Here the biaxial strain in the (001) plane serves as the setting to be tuned. The goal is a density of 6.538 g/cm³ for SrRuO3 (Pnma), within 0.010 g/cm³, as calculated with PBE in the unnamed plane-wave code. The calculations are available only at the following settings: -3, -2, -1 and 0 %.

The initial setting is 0 %. It gives 6.332 g/cm³. It is known that stretching a crystal usually lowers its density. With the current value too low, this fixes the side on which the next setting lies. The run at −2 % gave 6.463 g/cm³. A straight line through the last two runs reaches the target at about −3.1 %. The nearest available setting is −3 %, which gives 6.534 g/cm³. This value is within the tolerance. The search ends after three runs.